**Finding a given formation energy within crystals that contain niobium**

One at a time, 14 crystals that contain niobium are calculated with LDA in VASP until one reaches a formation energy of -2.53 eV/atom, within 0.10 eV/atom. For each candidate, the mean nearest-neighbour distance from earlier calculations is as follows:

```json
[
  {"candidate": "Nb2TeSeS2", "structure": "P3m1", "mean nearest-neighbour distance (Å)": 2.55},
  {"candidate": "Ta3Nb5", "structure": "Pmmm", "mean nearest-neighbour distance (Å)": 2.81},
  {"candidate": "NbPtSi2", "structure": "P4/mmm", "mean nearest-neighbour distance (Å)": 2.65},
  {"candidate": "Ti3NbC4", "structure": "R-3m", "mean nearest-neighbour distance (Å)": 2.15},
  {"candidate": "TaNbC2", "structure": "P-3m1", "mean nearest-neighbour distance (Å)": 2.25},
  {"candidate": "Ta2Nb5WC2N6", "structure": "I4mm", "mean nearest-neighbour distance (Å)": 2.17},
  {"candidate": "Sr2ZrNbS2O4", "structure": "I4/m", "mean nearest-neighbour distance (Å)": 2.26},
  {"candidate": "ZrNbPb2O6", "structure": "P4/mmm", "mean nearest-neighbour distance (Å)": 2.18},
  {"candidate": "Hf2TiNbO8", "structure": "Cmm2", "mean nearest-neighbour distance (Å)": 1.99},
  {"candidate": "ScNbCo2Sb2", "structure": "R3m", "mean nearest-neighbour distance (Å)": 2.50},
  {"candidate": "TaNbRu6", "structure": "P4/mmm", "mean nearest-neighbour distance (Å)": 2.71},
  {"candidate": "TiNbPb2O6", "structure": "Pmm2", "mean nearest-neighbour distance (Å)": 2.07},
  {"candidate": "NbMo2", "structure": "I4/mmm", "mean nearest-neighbour distance (Å)": 2.72},
  {"candidate": "NbAlMoC", "structure": "P-6m2", "mean nearest-neighbour distance (Å)": 2.29}
]
```

The choice draws on earlier results for crystals that contain niobium: there, a larger mean nearest-neighbour distance usually comes with a higher formation energy.

First calculated is Hf2TiNbO8: -3.54 eV/atom.

The value falls short of the target, which points to a larger mean nearest-neighbour distance. TaNbC2, with 2.25 Å, gives -0.22 eV/atom.

Linear estimate: a mean nearest-neighbour distance of about 2.07 Å. Nearest remaining candidate: TiNbPb2O6, at 2.07 Å, giving -2.51 eV/atom.

With this result, the crystal sought is found after three runs.